Aim: a crystal among 17 crystals that contain aluminium with a minimum direct gap of 3.969 eV, within 0.100 eV. Method: PBE in Quantum ESPRESSO 7.5, one candidate at a time. The crystal structures were relaxed beforehand with PBEsol. The candidates and their known mean atomic masses:

```
candidate	structure	mean atomic mass (u)
AlBP2	P-4m2	24.93
AlB4N5	R3m	14.03
AlInAs2	I-42d	72.91
LuTa2AlO8	P2	57.65
AlB2N3	I-4m2	15.10
GaAlSb2	P3m1	85.06
Al2GaInSe6	R3	71.23
AlInO3	R3c	37.96
InAlN2	Pmn2_1	42.45
Al2GaInN4	Pm	36.82
GaAlP2	Cm	39.66
Al6SbAsP4	Cm	40.21
YSc2Al2N5	R3m	30.28
AlGa3AsP3	R3m	50.50
Al2InSb3	P3m1	89.01
Al5GaSb6	Pmm2	77.93
Al8BiAs7	Pmm2	59.33
```

For crystals that contain aluminium, earlier results show the mean atomic mass and the minimum direct gap mostly moving in opposite directions: a higher mean atomic mass, a smaller minimum direct gap. I choose the candidates with this in mind.

I begin with GaAlP2 and obtain a minimum direct gap of 1.916 eV. The value is below the target. I move to AlB4N5, whose mean atomic mass is lower (14.03 u), and obtain 3.932 eV. This is the crystal sought. The search is complete.